## The lattice parameter b of GaIn3Sb2P2 (Cmm2) as a function of pressure

We want to find the pressure at which the lattice parameter b of GaIn3Sb2P2 (Cmm2) comes to 8.598 Å, to within 0.009 Å, and use PBEsol calculations in the unnamed plane-wave code for this purpose. The calculations can only be run at the following settings: 0, 1, 2, 3 and 4 GPa.

Our first run is at 0 GPa. It gives 8.643 Å. As pressure usually shortens the lattice parameters, and the present value is too high, the search moves towards 1 GPa. With this setting we obtain 8.595 Å. This result is close enough to the target of 8.598 Å, and the search stops after two runs. Between the runs, an interpolation places the exact value of 8.598 Å at about 0.94 GPa.